## Finding the number of layers that gives CdCl2 (R-3m) the wanted band gap

What we want is the number of layers at which CdCl2 (R-3m) has a band gap of 4.385 eV, give or take 0.020 eV. To find it, we run r2SCAN+D3(BJ) calculations in GPAW. Here the choice is fixed in advance: a run is possible at 1, 2, 3 and 5 layers and at no other setting.

The first run, at 1 layer, gives 4.689 eV. Look at where we started: an end of the range, and the value was already too high. Only one direction is left, so we go to 2 layers, which gives 4.470 eV. Still short of the target after that step, so the next run goes further, to 3 layers. It gives 4.382 eV. So we are within the tolerance of the target and can stop here.

Putting it all together, this table has each run in sequence, first to last.

```
layers  band gap (eV)
1               4.689
2               4.470
3               4.382
```